For Si2GeN4 (P2_1/m), the mean nearest-neighbour distance is to be brought to 1.7565 Å, within 0.0010 Å, by varying the biaxial strain in the (010) plane. Calculations with PET-OMat-S in UPET 0.3.1 supply the values. Results can be obtained at -1, -0.5, 0, +0.5 and +1 %, but not at intermediate settings.

The search begins at −0.5 %, which gives 1.7523 Å.

It is established that stretching a crystal usually moves its atoms apart. With the value so far too low, the search continues at +0.5 %. The result is 1.7622 Å.

The last two runs, joined by a straight line, meet the target near −0.08 %. Of the available settings, 0 % is closest. It gives 1.7569 Å.

This meets the tolerance. The search is complete.